Selection among crystals of space group P-3m1 by mean nearest-neighbour distance

Target: mean nearest-neighbour distance = 2.541 Å ± 0.030 Å. Candidates: 11 crystals of space group P-3m1. Method: r2SCAN+rVV10 in VASP, one candidate per run.

Known mean atomic mass of the candidates:

```
candidate	mean atomic mass (u)
BSbP2	48.63
TiTaS4	59.51
BSbN2	40.15
BSbAs2	70.60
Ce2HfO6	61.64
GaInSe2	85.62
GeSeS	61.22
SiGeC	37.58
Ge2As2Te5	103.68
Hf2Se3S	104.33
FeH2O2	17.97
```

Among crystals of space group P-3m1, a higher mean atomic mass has in earlier results mostly gone with a larger mean nearest-neighbour distance. The choice of candidates follows this rule.

Starting with BSbP2, the calculated mean nearest-neighbour distance is 2.111 Å.

The value is below the target, which calls for a higher mean atomic mass. GaInSe2, at 85.62 u, gives 2.557 Å.

With this result the crystal matches the target of 2.541 Å within the tolerance, and the search stops.